Target: a density of states near the Fermi level of 0.18 states/eV per atom for Si2GeC (P-4m2), within 0.01 states/eV per atom. Variable: biaxial strain in the (001) plane. Method: r2SCAN in VASP. The calculations can be done at -2, -1, 0, +1 and +2 % and at no other setting.

Start at -1 %. Result: 0.15 states/eV per atom.

The result is below the target. To find the direction, a second run is made at -2 %. Result: 0.18 states/eV per atom.

This lies within the tolerance. The search ends.